### Selecting crystals that contain zirconium by formation energy

This entry searches 13 crystals that contain zirconium for a formation energy of −2.60 eV/atom within 0.10 eV/atom. Each candidate is calculated in turn with PBEsol in Quantum ESPRESSO 7.5. For every candidate the mean atomic mass is available beforehand:

```
candidate    structure  mean atomic mass (u)
ZrTi3O8          P-42m                 30.23
ZrSiGe2O8         Cmmm                 32.71
ZrTi3Si4        P2_1/m                 43.40
ZrPt3       Cu3Au type                169.12
ZrTaSi2         P2_1/m                 82.09
Sr2ZrSnO6         P4mm                 48.12
Zr5CN4            R-3m                 52.42
ZrHfCN          P4/mmm                 73.93
ZrSiO4            Cmmm                 30.55
Y2ZrO5            Pnma                 43.63
ZrWO4               Pc                 56.51
ZrNb3WC5           R3m                 61.38
Ba3ZrTi2O9      P4/mmm                 49.53
```

Earlier results for crystals that contain zirconium show that those with a higher mean atomic mass mostly have a higher formation energy. This trend guides the choice of candidates, and it applies only to crystals that contain zirconium.

A first calculation for Ba3ZrTi2O9 yields −3.25 eV/atom. Below target, so a higher mean atomic mass is needed. ZrHfCN, at 73.93 u, gives −1.51 eV/atom. A linear estimate through the last two points gives a mean atomic mass of about 58.64 u, so ZrWO4, at 56.51 u, is next. It yields −2.58 eV/atom. This crystal is the one sought, and the search ends after three runs.